Dependence of the in-plane stress of Hf2P3I3 (Pm) on biaxial strain in the (001) plane

Calculations with rev-vdW-DF2, carried out in CP2K, are used to find the biaxial strain in the (001) plane that brings the in-plane stress of Hf2P3I3 (Pm) to 1.108 GPa, within 0.100 GPa. Of all possible settings, only -2, -1, +1 and +2 % are covered by calculations.

At -1 %, the starting point, the result is -0.695 GPa. It is known that more stretching needs more tensile stress. With the current value too low, the next run uses +1 % and yields 0.591 GPa. A straight line through the last two runs reaches the target at about +1.8 %. The nearest available setting is +2 %, which gives 1.103 GPa. With that, the result lies within the tolerance, and the search stops after three runs.